**Target minimum direct gap among single layers**

Which of 14 single layers has a minimum direct gap of 2.05 eV, within 0.05 eV? The minimum direct gap is calculated with rev-vdW-DF2 in VASP, one candidate at a time.

Earlier calculations give the following values of mean nearest-neighbour distance for the candidates:

\begin{tabular}{lr}
\hline
candidate & mean nearest-neighbour distance (Å) \\
\hline
MgPb3O4 & 2.13 \\
Mo4Te2SeS5 & 2.47 \\
In6Se5S & 2.64 \\
PtSnS4 & 2.43 \\
Ga3InSe4 & 2.50 \\
Ge2Bi3SbTe8 & 3.01 \\
BiSb3Te5Se & 2.97 \\
ZrNCl & 2.34 \\
GeC & 1.87 \\
Sb6Te7Se2 & 2.94 \\
Sb2Se3 & 2.73 \\
GeSn3Se4 & 2.75 \\
Sb4Te2Se3S & 2.87 \\
Bi2S3 & 2.79 \\
\hline
\end{tabular}

In earlier results for single layers, the minimum direct gap is mostly smaller where the mean nearest-neighbour distance is larger. Candidates are chosen accordingly.

For GeSn3Se4, the first candidate, the minimum direct gap is 0.65 eV. Too low, hence a smaller mean nearest-neighbour distance. GeC, at 1.87 Å, gives 2.04 eV. The result is within the tolerance, and this crystal is the one sought.